We look for the strain along [001] under uniaxial stress that brings the minimum direct gap of SiO2 (rutile) to 7.3 eV, to within 0.1 eV, with HSE06@PBE calculations run in GPAW 26.7.0. All crystal structures had been relaxed with PBEsol before these calculations. Only 0, +1.5, +3 and +4.5 % are available as settings for the runs.

We start at 0 % and obtain 7.5 eV.

The first run used an end setting of the range and its result was too high, so only settings on one side remain. The next is +3 %, which gives 7.1 eV.

From a straight line through the last two points, the target lies at about +1.5 %. At +1.5 %, the nearest available setting, the run gives 7.3 eV.

That meets the target 7.3 eV within the tolerance. Search complete after three runs.